## Finding a suitable minimum direct gap among crystals that contain carbon

We have 12 crystals that contain carbon and want one with a minimum direct gap of 5.58 eV, within 0.20 eV. The minimum direct gap is calculated for one candidate at a time, with rev-vdW-DF2 using CP2K. We begin with what is already known. Earlier calculations provide the mean nearest-neighbour distance for every candidate, and these values are collected here.

| candidate | mean nearest-neighbour distance (Å) |
|---|---|
| LiCSN (R3m) | 1.485 |
| HfSiC2 (P3m1) | 1.987 |
| SiC3 (P-4m2) | 1.697 |
| SnC (zinc blende) | 2.214 |
| SiPbC2 (P-6m2) | 1.993 |
| SiSnC2 (P-6m2) | 1.953 |
| ZrSiC2 (P3m1) | 1.999 |
| Te2C (Pa-3) | 1.941 |
| AgCSN (R3m) | 1.551 |
| GeC3 (P-4m2) | 1.732 |
| TiC (zinc blende) | 2.042 |
| MgCO3 (R-3c) | 1.469 |

The choice is guided by earlier results for crystals that contain carbon. In these, a larger mean nearest-neighbour distance mostly comes with a smaller minimum direct gap.

1. For the first candidate, GeC3, the minimum direct gap is 1.48 eV.
2. That is too low, so the next candidate should have a smaller mean nearest-neighbour distance: MgCO3, at 1.469 Å. It gives 5.51 eV.

That is close enough to 5.58 eV, and the search ends with this crystal.